**In-plane stress of ZrTi2N3 (C2/m) as a function of biaxial strain in the (010) plane**

For ZrTi2N3 (C2/m), the biaxial strain in the (010) plane is varied until the in-plane stress reaches 12.31 GPa, within 1.00 GPa. Each value comes from PBEsol in VASP. Settings available for runs: -2.4, -1.2, +1.2 and +2.4 %. Intermediate values are not covered.

The search begins at −1.2 %, with a result of −6.97 GPa. The current result is too low, and more stretching needs more tensile stress. The search therefore moves to +1.2 % and obtains 6.44 GPa. From a linear estimate the target lies at about +2.3 %. Running at the nearest setting, +2.4 %, yields 12.19 GPa. This matches the target of 12.31 GPa within tolerance. The search stops after three runs.